Tuning the mean nearest-neighbour distance of GaAlAs2 (P3m1) through the biaxial strain in the (0001) plane

It is to be determined at which biaxial strain in the (0001) plane a mean nearest-neighbour distance of 2.471 Å ± 0.002 Å is obtained for GaAlAs2 (P3m1). PET-OMat-S calculations are run in UPET for this. Runs can be performed at the following settings only: -2.4, -1.6, -0.8 and 0 %.

At 0 %, a value of 2.484 Å is found in the first run. It is known that stretching a crystal usually moves its atoms apart. With the current value too high, the search was therefore moved to −0.8 %, which gave 2.471 Å. The target of 2.471 Å is reached within the tolerance. No further settings were tried.